We screen 10 crystals that contain aluminium for a band gap of 1.564 eV, allowing 0.100 eV, with sequential RPBE calculations in SIESTA. Earlier calculations provide the mean nearest-neighbour distance of each candidate, listed in the following table.

| candidate | mean nearest-neighbour distance (Å) |
|---|---|
| VAlCd4O8 (P2/m) | 2.03 |
| YAlO3 (R-3c) | 1.99 |
| AlGaO3 (R3m) | 1.92 |
| Al2Ni (I4/mmm) | 2.56 |
| AlGa3Sb4 (R3m) | 2.73 |
| Al2SbP (R-3m) | 2.65 |
| AlGaO3 (R-3c) | 1.88 |
| Al3As2P (Imm2) | 2.44 |
| AlSbP2 (P-4m2) | 2.50 |
| TiTaAl6 (Cmmm) | 2.72 |

The choice of candidates follows a trend seen in earlier results for crystals that contain aluminium. In these, a larger mean nearest-neighbour distance usually comes with a smaller band gap. The search begins with AlGa3Sb4, which yields 0.000 eV. The result lies below the target, which points to Al3As2P with its smaller mean nearest-neighbour distance of 2.44 Å. It yields 1.620 eV. This crystal fulfils the criterion, which concludes the search.